At which thickness of a film with (11-20) faces does KBrO3 (R3m) have an ionisation energy of 6.689 eV, within 0.008 eV? The calculations below, done with r2SCAN in the unnamed code, answer this. The geometries come from a prior relaxation with PBE. Settings other than 9.1, 12.1, 15.1 and 18.1 Å cannot be run.

I started at 12.1 Å, which gives 6.806 eV. The value lies above the target. To learn which way to go, a second run was made at 9.1 Å, giving 6.811 eV. Wrong direction. The next run is at 18.1 Å, on the opposite side, and gives 6.647 eV. The target lies between the results at 12.1 Å and 18.1 Å, so the next run is at 15.1 Å, between them. It gives 6.692 eV. This meets the target of 6.689 eV within the tolerance, and the search stops after four runs.

The runs above, in the order they were done:

```json
[
  {"thickness (Å)": 12.1, "ionisation energy (eV)": 6.806},
  {"thickness (Å)": 9.1, "ionisation energy (eV)": 6.811},
  {"thickness (Å)": 18.1, "ionisation energy (eV)": 6.647},
  {"thickness (Å)": 15.1, "ionisation energy (eV)": 6.692}
]
```